## NaInSe2 (R-3m): volume per atom as controlled by strain along [1-100] under uniaxial stress

Target: a volume per atom of 23.867 Å³ ± 0.020 Å³ for NaInSe2 (R-3m). The setting varied is strain along [1-100] under uniaxial stress, and each run is a revPBE+D3(BJ) calculation in SIESTA 5.4.2. The available settings are limited to -1.2, 0, +1.2 and +2.4 %.

The search begins at 0 %, which yields 23.600 Å³. The current value is too low, and stretching a crystal usually gives it more volume. The search therefore continued with +2.4 %, which produced 23.860 Å³. The result at +2.4 %, 23.860 Å³, is within tolerance. In total, two runs were needed.